## Screening of crystals of space group P2_1/m for band gap

Calculations with PBEsol in CP2K, made for one candidate at a time, are used to identify which of 14 crystals of space group P2_1/m has a band gap of 2.889 eV, within 0.100 eV.

Values of the formation energy, taken from earlier calculations, are shown for every candidate in the table.

| candidate | formation energy (eV/atom) |
|---|---|
| In6Te7 | −0.2241 |
| CdSO3 | −1.2396 |
| PdPtSi2 | −0.6825 |
| NiPt3Si4 | −0.6876 |
| CaTeO3 | −1.8065 |
| Ni2SiGe | −0.4340 |
| SrSO3 | −2.2808 |
| SrTeO3 | −1.8330 |
| SiGe2P4 | 0.2003 |
| Si2CN4 | −0.5894 |
| HfGeO4 | −2.5676 |
| GeSn2N4 | 0.2133 |
| SiGe2Sb4 | 0.3053 |
| Hf2GeN4 | −1.2045 |

Among crystals of space group P2_1/m, a higher formation energy has mostly gone with a smaller band gap in earlier results. The choice of candidate follows this. For the first candidate, PdPtSi2, the band gap comes out as 0.000 eV. Too low a result leads to HfGeO4, a candidate with a lower formation energy (−2.5676 eV/atom). The calculation gives 2.924 eV. That crystal meets the target of 2.889 eV, and the search stops here.